At which strain along [100] under uniaxial stress does the transverse strain of TaNbMoP3 (Amm2) reach −0.406 %, within 0.070 %? We answer this with r2SCAN calculations in VASP. Calculations can be done at -2, -1, +1 and +2 % only.

The first run, at −1 %, gives 0.370 %. The current result is too high. It is known that a crystal that is stretched in one direction usually shrinks across it. This points to +2 %, which gives −0.723 %. A linear estimate from the last two runs puts the target near +1.1 %. We run at +1 %, the closest setting, and get −0.371 %. The target is met within the tolerance, and the search is complete.